Here we look for a strain along [001] under uniaxial stress that brings the volume per atom of Ta2WMo2 (Fmmm) to 16.42 Å³. The tolerance is 0.01 Å³. The runs use EAM in LAMMPS. The calculations can be done at -1.6, -0.8, 0, +0.8 and +1.6 %. No other settings are available.

At 0 %, the first run gives 16.47 Å³.
The last value was too high. Since stretching a crystal usually gives it more volume, the right move is toward -1.6 %. The result there is 16.37 Å³.
A straight line through the last two runs reaches the target at about -0.80 %. The nearest available setting is -0.8 %. It gives 16.42 Å³.
That is within the tolerance, so the search stops here.